# Target density of SnO (Pmn2_1) and the corresponding biaxial strain in the (001) plane

A density of 5.874 g/cm³, within 0.007 g/cm³, was sought for SnO (Pmn2_1) by varying the biaxial strain in the (001) plane. All runs were performed with r2SCAN+rVV10 in VASP. Calculations can be performed only at the following settings: -2, -1, 0, +1 and +2 %.

Initially, a value of 5.920 g/cm³ was obtained at 0 %. Because stretching a crystal usually lowers its density, a value that is too high indicates on which side the next setting should lie. Accordingly, +1 % was tried, with a result of 5.890 g/cm³.

A straight line through the last two runs reaches the target at about +1.5 %. The nearest available setting, +2 %, gave 5.853 g/cm³. The search was concluded without success. Neighbouring settings +1 % and +2 % give results on either side of 5.874 g/cm³, but outside the tolerance. A linear estimate puts the target at roughly +1.4 %, while the best available result is 5.890 g/cm³, for +1 %.

In the following table, each run is listed in the order of its execution.

```
strain (%)	density (g/cm³)
0	5.920
1	5.890
2	5.853
```